Search for the biaxial strain in the (001) plane that brings the density of TlSbO2 (P4mm) to 8.05 g/cm³, within 0.01 g/cm³. The values are calculated with PBE+D3(BJ) in Quantum ESPRESSO. The set of possible settings is fixed. It consists of -2.25, -1.5, -0.75 and 0 %.

At 0 %, the first run gives 7.96 g/cm³. Because stretching a crystal usually lowers its density and the current value is too low, the next setting to try is -0.75 %. This yields 8.00 g/cm³. The last two runs define a straight line. It hits the target near -1.69 %. The run at -1.5 %, the nearest setting, gives 8.05 g/cm³. That meets the tolerance, and the search stops after three runs.

Below is every run from the text above, in the order of calculation.

\begin{tabular}{lr}
\hline
strain (\%) & density (g/cm³) \\
\hline
0 & 7.96 \\
-0.75 & 8.00 \\
-1.5 & 8.05 \\
\hline
\end{tabular}